At which biaxial strain in the (11-20) plane does the minimum direct gap of K4HgP2 (R-3m) come to 1.04 eV, within 0.01 eV? The search answers this with PBEsol calculations in VASP 6.6.1. Calculations are available only at -0.5, 0, +0.5 and +1 %.

At +1 %, the first run gives 1.00 eV. The first run used an extreme setting. Its value was too low. Only settings on one side remain. The next run uses 0 %. It gives 1.07 eV. The last two runs define a straight line. It meets the target at about +0.43 %. The next run is at +0.5 %, the nearest available setting, and gives 1.03 eV. The result at +0.5 %, 1.03 eV, meets the target. No further run is needed.